Target: a maximum zone-centre phonon frequency without LO shift of 346.52 cm⁻¹ for TiPtS4 (P2/m), within 1.00 cm⁻¹. Variable: pressure. Method: PBE+D3(BJ) in VASP 6.6.1. The available settings are limited to 0, 1.5, 3 and 4.5 GPa.

First run, at 0 GPa: 341.60 cm⁻¹.

The first run used the setting at one end of the range, and its value came out too low. That leaves only the settings on one side, so 1.5 GPa is tried next. It gives 346.56 cm⁻¹. This meets the target of 346.52 cm⁻¹ within tolerance, so no further runs are needed.